The aim was to find the strain along [110] under uniaxial stress at which the density of ZnFe5O8 (F-43m) reached 4.986 g/cm³, within 0.004 g/cm³. This was answered with PET-OMat-S calculations in UPET 0.3.1. Only the settings -2.4, -1.2, 0, +1.2 and +2.4 % were available for the runs.

A first run at 0 % gave 4.965 g/cm³. With the value so far too low, the search moved to the side indicated by the physics, because stretching a crystal usually lowers its density. The run at −1.2 % gave 4.986 g/cm³. The result fell within the tolerance, and no further runs were needed.